### Crystals of space group R-3m: screening by maximum zone-centre phonon frequency without LO shift

This entry looks for a maximum zone-centre phonon frequency without LO shift of 140.50 cm⁻¹, to within 20.00 cm⁻¹, among 16 crystals of space group R-3m, calculating one candidate at a time with PET-OMat-S in UPET 0.3.1.

Known volumes per atom of the candidates, taken from earlier calculations:

| candidate | volume per atom (Å³) |
|---|---|
| Y4InN5 | 14.37 |
| CoNiMo2Si2 | 14.66 |
| AuBiSe2 | 24.70 |
| W2SiC | 13.07 |
| Ti3Co4Pt | 12.93 |
| NaInS2 | 21.61 |
| AlGaPt | 17.76 |
| CrFeRh4Ge2 | 13.95 |
| CdSnSe2 | 25.88 |
| GeC | 12.57 |
| CoNiW4 | 15.92 |
| La2Mg17 | 24.77 |
| Cu6Pt | 12.57 |
| ZnNiSe2 | 17.38 |
| Nb2Ni3Ag | 14.25 |
| CoNiC4 | 7.93 |

Among crystals of space group R-3m, a larger volume per atom has mostly gone with a lower maximum zone-centre phonon frequency without LO shift in earlier results, so the choice is made with that in mind.

Starting with ZnNiSe2, the result is 202.67 cm⁻¹.

The result lies above the target, so the search moves to a larger volume per atom. AlGaPt, at 17.76 Å³, gives 272.36 cm⁻¹.

AlGaPt moves the value away from the target, contrary to the rule of thumb. The volume per atom alone does not decide the outcome, so the search continues. With the value too high, NaInS2 comes next for its larger volume per atom of 21.61 Å³, and it gives 271.41 cm⁻¹.

With the value too high, AuBiSe2 comes next for its larger volume per atom of 24.70 Å³, and it gives 140.72 cm⁻¹.

Close enough to 140.50 cm⁻¹. This crystal is the one, found after four runs.